The mean nearest-neighbour distance of Cd (hcp) should reach 3.0894 Å within 0.0060 Å. The biaxial strain in the (0001) plane is varied to find the point. Method: MACE-MPA-0, program: MACE. Calculations can be done for -2, -1, 0, +1 and +2 % and for no other settings.

First setting 0 %. The value comes out as 3.0302 Å. Stretching a crystal usually moves its atoms apart. The value so far is too low. So +2 % is tried next. It gives 3.0908 Å.

This is within the tolerance. The search ends here. An interpolated estimate for exactly 3.0894 Å: about +1.95 %.